The aim is a transverse strain of -0.21 % for InCo2Sb (P2_1), within 0.05 %, by changing the strain along [001] under uniaxial stress. Each setting was calculated with PBEsol, using VASP. Since the calculations can only be done at -1.5, -0.75, +0.75 and +1.5 %, the question really comes down to which of these settings gets closest.

The first run, at -1.5 %, gives 0.53 %.

The current result is too high, and a crystal that is stretched in one direction usually shrinks across it. Putting those two together, the next setting to try was -0.75 %. It gave 0.25 %.

If the value changed linearly, the target would be reached near +0.48 %. So the next run is at +0.75 %, the nearest setting available, giving -0.24 %.

This is close enough to the target of -0.21 %, and the search ends after three runs.

For reference, here is every run in the order it was done.

<table>
<tr><th>strain (%)</th><th>transverse strain (%)</th></tr>
<tr><td>-1.5</td><td>0.53</td></tr>
<tr><td>-0.75</td><td>0.25</td></tr>
<tr><td>0.75</td><td>-0.24</td></tr>
</table>